The pressure at which the lattice parameter a of Co3Rh (P-6m2) attains 2.525 Å, within 0.003 Å, was located by means of PBEsol calculations in VASP 6.6.1. Runs are available at 0, 5, 10 and 20 GPa and at no other settings.

At 10 GPa, the initial run gave a value of 2.519 Å. It is known that pressure usually shortens the lattice parameters. With the current value too low, the search moved to 5 GPa, where the result was 2.534 Å. No setting met the tolerance. The target of 2.525 Å lies between the results for 5 GPa and 10 GPa, which are neighbouring settings, but neither result is close enough. The nearer of the two is 10 GPa, with 2.519 Å, and linear interpolation between them places the target at about 8.0 GPa.